Searching crystals of space group Imm2 for a target band gap

The runs below search 11 crystals of space group Imm2 for one with a band gap of 1.23 eV, within 0.10 eV. Candidates are taken in turn, and each is calculated with HSE06 in VASP. Structural relaxation was done in a separate, earlier step with r2SCAN, and the values here were computed on the resulting structures. The known mean atomic masses of the candidates are given in the table that follows.

```
candidate       mean atomic mass (u)
Ti2Cr2CuAgS8                      45
Mg7SeS6                           32
B3SbAsP                           43
Ag2GeS3                           64
Al3AsPN                           33
Sc2Al2InN5                        33
CdHg2Se2S                        117
Ti3Al3Co2IrRu3                    70
Mg3SeS2                           36
AlGaInSb3                         96
P3N5                              20
```

For crystals of space group Imm2, earlier results show that the mean atomic mass and the band gap mostly move in opposite directions, with a higher mean atomic mass usually meaning a smaller band gap. This pattern guided which candidates were tried.

The search begins with Ti2Cr2CuAgS8, and the calculation gives 0.42 eV. The value falls short, so Mg7SeS6 is calculated next, as its mean atomic mass of 32 u is lower. This gives 3.99 eV. A straight line through the last two results puts the target at a mean atomic mass of about 42 u. Of the candidates left, B3SbAsP comes closest, with 43 u, and gives 1.22 eV. That result matches the target of 1.23 eV, so this crystal is the one that was sought.